### Matching a wanted shear modulus within a set of crystals of three elements

Here we search 9 crystals of three elements for a shear modulus of 93.4 GPa, allowing 1.0 GPa. The calculations use AM05 in SIESTA and treat one candidate at a time. The following table gives the volume per atom for each candidate, as obtained in earlier calculations.

| candidate | structure | volume per atom (Å³) |
|---|---|---|
| K4HI3 | Pm-3m | 42.4 |
| Pb3SeS2 | P-3m1 | 27.3 |
| VMoH | Cm | 10.3 |
| CsK2P | Heusler | 33.6 |
| YScCu2 | P4/mmm | 18.2 |
| TiSiO4 | F-43m | 20.7 |
| GaIn3P4 | P-43m | 24.4 |
| Ga2InSb3 | Imm2 | 31.1 |
| Mg2Zn3Se5 | R3m | 24.8 |

In earlier results for crystals of three elements, crystals whose volume per atom is larger mostly have a shear modulus that is lower. This gives us a reasonable order in which to try the candidates.

We start the search with Ga2InSb3 and obtain 27.7 GPa. That lies below the target, so we look for a smaller volume per atom. The choice is VMoH, whose volume per atom is 10.3 Å³, and the result is 93.2 GPa. Since this falls within the tolerance, this crystal is the answer, found after two runs.